Which of 11 crystals of space group Pmm2 has a mean nearest-neighbour distance of 2.612 Å, within 0.020 Å? I calculate the mean nearest-neighbour distance with MACE-MPA-0 in MACE, one candidate at a time.

I already have the mean atomic mass for every candidate, as listed here.

```
candidate    mean atomic mass (u)
Al2GaBSb4                    77.7
Sr2CdGeO5                    48.9
MgCdSnO3                     50.6
BaSrZr2O6                    50.3
GaIn5N6                      60.7
AlGaAsP                      50.7
Ba2TiPbO6                    62.6
CoCu5Sn2                     76.8
Li2Ag2BrCl3                  52.0
VWCN                         65.2
TaAlCo5Ru                    75.5
```

I chose candidates with this in mind: among crystals of space group Pmm2, earlier results show that the mean nearest-neighbour distance is mostly larger where the mean atomic mass is higher.

1. For BaSrZr2O6, the first candidate, I get 2.243 Å.
2. Since the value is below the target, I choose VWCN, whose mean atomic mass is higher at 65.2 u. Its result is 2.118 Å.
3. The result for VWCN moved away from the target, against the rule of thumb, so the mean atomic mass is not all that counts. I continue the search. To bring the value up, I pick CoCu5Sn2, with a higher mean atomic mass (76.8 u), and get 2.601 Å.

So this crystal is the one I was looking for, found after three runs.